Screening crystals that contain sulfur for a specified effective electron mass

The aim is to identify, among 10 crystals that contain sulfur, a crystal whose effective electron mass is 0.159 mₑ to within 0.020 mₑ. Candidates are calculated one after another with PW91 using VASP.

Each candidate's band gap has already been calculated. The values are given in the table below.

```
candidate    structure  band gap (eV)
Mg2Zn4Se5S        P3m1            1.5
SrAl2B2S7          R32            2.4
AlGa2InS6           R3            0.7
LiBS2              R3m            1.1
Zn6Te2Se3S        P3m1            0.3
Zn2CdHgS4         P3m1            0.6
Li2TaNbS6           R3            0.8
AlGaS3             R3c            1.4
K2ZnS2O6          R-3m            3.8
SiTeS       I2_12_12_1            1.1
```

Earlier results for crystals that contain sulfur show that those with a larger band gap mostly have a larger effective electron mass. This guides the choice of the next candidate.

SrAl2B2S7 is taken first. Its effective electron mass comes out as 0.945 mₑ. As the result exceeds the target, the next candidate should have a smaller band gap. Zn6Te2Se3S, with 0.3 eV, yields 0.084 mₑ. On a straight line through the last two points, the target corresponds to a band gap of approximately 0.5 eV. The nearest remaining crystal, Zn2CdHgS4 (0.6 eV), gives 0.099 mₑ. A linear estimate from the last two results places the target near a band gap of 1.8 eV. The closest remaining candidate is Mg2Zn4Se5S, at 1.5 eV, which yields 0.140 mₑ. With this result the target of 0.159 mₑ is met within the tolerance, and this crystal is therefore the answer.